This section describes a search: at which pressure does the mean nearest-neighbour distance of Cu3Ru5 (Im-3m) come to 2.545 Å, within 0.001 Å? The calculations were done with PBEsol, using VASP 6.6.1. The choice is limited to 0, 2, 4, 6 and 8 GPa. Runs at other settings are not possible.

A first run at 6 GPa yields 2.540 Å. The result so far is too low, and pressure usually brings the atoms closer together. On that basis the search continues with 4 GPa, which returns 2.546 Å. The result lies within the tolerance, which completes the search after two runs. An interpolation between the runs suggests that exactly 2.545 Å lies at about 4.33 GPa.